Task: among 8 crystals of space group P-43m, find one whose Young's modulus is 215.1 GPa, within 8.0 GPa. The Young's modulus comes from LDA calculations in VASP 6.6.1, done one at a time. Previous calculations provide the mean nearest-neighbour distance for all candidates:

| candidate | mean nearest-neighbour distance (Å) |
|---|---|
| Si3As4 | 2.391 |
| Ga4PN3 | 2.015 |
| ZnCd3Te4 | 2.679 |
| In4As3P | 2.570 |
| B4AsN3 | 1.676 |
| Na2Cd3Te4 | 2.859 |
| LiZnN | 2.102 |
| Na2Mg3Te4 | 2.845 |

Among crystals of space group P-43m, a larger mean nearest-neighbour distance mostly goes with a lower Young's modulus, according to earlier results. The search uses this as a guide.

ZnCd3Te4 is calculated first. The result is 46.7 GPa. That is too low, so the next candidate has a smaller mean nearest-neighbour distance: Si3As4, with 2.391 Å. It gives 106.6 GPa. Too low. The search moves to a smaller mean nearest-neighbour distance and takes LiZnN (2.102 Å). Its result is 195.4 GPa. A linear estimate through the last two points gives a mean nearest-neighbour distance of about 2.038 Å. The nearest candidate still untried is Ga4PN3, at 2.015 Å, and it gives 216.5 GPa. That matches the target of 215.1 GPa, so this is the crystal sought. The search stops here.